The workflow varies the strain along [001] under uniaxial stress for SiO2 (C2/c). It stops when the calculated volume per atom is within 0.010 Å³ of 12.882 Å³. All runs use Vashishta in LAMMPS. Runs are possible only at the following settings: -1, 0, +1 and +2 %.

At 0 %, the first run gives 12.796 Å³. The current value is too low. It is known that stretching a crystal usually gives it more volume. The search therefore moves to +1 %, which gives 12.889 Å³.

This meets the tolerance. The workflow ends the search. An interpolation between the runs puts the exact value of 12.882 Å³ at about +0.92 %.